PBEsol calculations in GPAW, one candidate at a time, seek a minimum direct gap of 0.520 eV (within 0.060 eV) among 9 crystals that contain gallium. The table lists the volume per atom of each candidate, as obtained in earlier calculations.

| candidate | volume per atom (Å³) |
|---|---|
| GaCuS2 (R-3m) | 19.2 |
| GaInAsP (R3m) | 24.2 |
| Lu2GaInO6 (P-6m2) | 12.9 |
| AlGa2N3 (P3m1) | 11.4 |
| Y4AlGaAs6 (P3m1) | 29.3 |
| Al2GaF9 (P4/mmm) | 12.7 |
| Ga2CdS4 (spinel) | 20.0 |
| NaGa2AgTe4 (I-4) | 31.6 |
| LiGaTeS (Aem2) | 24.6 |

In earlier results for crystals that contain gallium, the minimum direct gap is mostly smaller where the volume per atom is larger. Candidates are chosen accordingly.

Lu2GaInO6 comes first and gives 2.168 eV. To bring the value down, Ga2CdS4 with a larger volume per atom (20.0 Å³) is calculated next: 1.591 eV. Too high. Next is LiGaTeS, whose volume per atom is larger at 24.6 Å³, giving 0.927 eV. A straight line through the last two results puts the target at a volume per atom of about 27.4 Å³. Of those left, Y4AlGaAs6 comes nearest (29.3 Å³) and gives 0.549 eV. With the result inside the tolerance of the target, this crystal is the one sought. The search took four runs.